**Screening crystals that contain gold for a given Debye temperature**

Among 13 crystals that contain gold, the search looks for a Debye temperature of 192.23 K, allowing 2.00 K. Each candidate is calculated separately with EAM in LAMMPS 22 Jul 2025. Candidates, with their mean atomic mass as already known:

| candidate | mean atomic mass (u) |
|---|---|
| CuAu3 (Cu3Au type) | 164 |
| Ag5Au4 (I4/mmm) | 147 |
| FeNi2Au (R-3m) | 93 |
| AgAu (P4/mmm) | 152 |
| AuPd4 (R-3m) | 125 |
| Ag3Au2Pt (C2) | 152 |
| Ni2Au (Immm) | 105 |
| AuPd (P4/mmm) | 152 |
| CoAu4 (I4/m) | 169 |
| AgAu3 (Cu3Au type) | 175 |
| Ta8Au (I4/mmm) | 183 |
| Au2PdPt (P2/m) | 174 |
| Ni2AgAu (C2/m) | 106 |

Previous results on crystals that contain gold indicate that the Debye temperature is mostly lower when the mean atomic mass is higher. This trend directs the search.

The first candidate is Ni2AgAu. Its Debye temperature comes out as 239.61 K. This is too high, so the next candidate has a higher mean atomic mass: CuAu3, with 164 u. It gives 198.64 K. A straight line through the two latest results gives a mean atomic mass of about 173 u. Au2PdPt comes nearest with 174 u, and its result is 191.63 K. With this result inside the tolerance, the crystal is identified and the search is complete after three runs.